## Searching crystals of space group P4/mmm for a target formation energy

This search goes through 14 crystals of space group P4/mmm to find one with a formation energy of −0.5962 eV/atom within 0.1000 eV/atom. Candidates are calculated one by one using LDA in Quantum ESPRESSO. Each candidate comes with a known mean atomic mass, listed below.

```
candidate   mean atomic mass (u)
Sr2TiMoO6                  41.51
MnFe2Ni3                   57.12
SrZrSeO2                   57.96
AlCuPt2                   120.17
Sr2CrMoO6                  41.92
LaSn2Pb                   145.88
TaRh                      141.93
ZrTaSi2                    82.09
ZnIn2AgPt4                147.90
Y6SiPbC2                   79.27
CaMg2PN                    26.73
La2AlFeO6                  45.66
CaMgCl4                    34.36
TiTaSi2                    71.25
```

For crystals of space group P4/mmm, earlier results suggest that the mean atomic mass and the formation energy rise together: a higher mean atomic mass mostly means a higher formation energy. The choice of candidate follows this rule.

We start with SrZrSeO2, which gives −2.7764 eV/atom. Since the result is too low, the next candidate should have a higher mean atomic mass. We take LaSn2Pb (145.88 u) and get −0.6035 eV/atom. This is the one we were looking for, found after two runs.